Solution: the pressure needed for a given Fermi velocity of LiZrPt2 (Heusler)

The task is to find the pressure at which LiZrPt2 (Heusler) has a Fermi velocity of 7.489 ×10⁵ m/s, to within 0.005 ×10⁵ m/s. The Fermi velocity is calculated with PBE in ABINIT. These calculations use structures that had already been relaxed with PBEsol. Runs are possible at 0, 2, 4 and 6 GPa and at no other setting.

We start at 6 GPa. The result is 7.590 ×10⁵ m/s. Next comes 4 GPa, which gives 7.561 ×10⁵ m/s. It is chosen because the first run, made at the extreme setting, gave a value that was too high, so only settings on the opposite side are left to try. A linear estimate based on the last two runs gives about -1.0 GPa. Running at the nearest setting, 0 GPa, yields 7.492 ×10⁵ m/s. This meets the target of 7.489 ×10⁵ m/s within the tolerance, and the search ends.